Finding the pressure at which Al2Cu (I4/mcm) reaches a target shortest interatomic distance

I looked for the pressure that brings the shortest interatomic distance of Al2Cu (I4/mcm) to 2.34 Å, within 0.01 Å, using PBE in the unnamed plane-wave code and trying one setting after another. Runs are possible only at -2, -1, 0, 0.9, 2.1, 4.5, 9, 15 and 22.5 GPa, so that is the set of settings to choose from.

At 0 GPa, the first calculation came out at 2.44 Å.

The value so far was too high, and since pressure usually brings the atoms closer together, the next setting had to lie on the side that corrects this. I chose 0.9 GPa, which gave 2.43 Å.

A straight line through the last two runs reaches the target at about 9.00 GPa, and the nearest setting available is 9 GPa, which gave 2.37 Å.

The last two runs, joined by a straight line, point to about 13.05 GPa. I ran the nearest setting available, 15 GPa, which came out at 2.34 Å.

Since this lies within the tolerance, the search was complete after four runs.